**Tuning the strain normal to the plane of Al3Ga2InN6 (Cm) by biaxial strain in the (010) plane**

The aim was to find the biaxial strain in the (010) plane at which the strain normal to the plane of Al3Ga2InN6 (Cm) came to 0.7 %, within 0.2 %. The runs used PBE in VASP. Only a fixed set of settings was available for the simulations: -2.4, -1.2, +1.2 and +2.4 %.

The first run, at +2.4 %, gave -1.3 %. The value so far was too low. Since a crystal that is stretched in a plane usually gets thinner across it, the next run used +1.2 %, which gave -0.7 %. The last two runs, joined by a straight line, pointed to roughly -1.6 %. At -1.2 %, the closest setting on offer, the result was 0.8 %. The value was within the tolerance of the target, which ended the search after three runs.